## Finding the uniaxial strain along z that gives MoS2 (P6_3/mmc) a target band gap

Using PBEsol in the unnamed plane-wave code, the uniaxial strain along z was adjusted from run to run to bring the band gap of MoS2 (P6_3/mmc) to 0.56 eV, within 0.01 eV. The available settings are limited to 0, +0.6, +1.2, +1.8, +2.4 and +3 %.

A first calculation at +1.8 % returns 0.64 eV. The value is above the target. With only one point the direction is unclear, so 0 % is tried next, giving 0.52 eV. Drawing a straight line through the last two results puts the target near +0.60 %. At +0.6 %, the nearest setting available, the value is 0.56 eV. The value is accepted, being within the tolerance, and the search ends.

Each run mentioned above appears in the table that follows, listed in the order in which it was carried out.

```
strain (%)  band gap (eV)
1.8                  0.64
0                    0.52
0.6                  0.56
```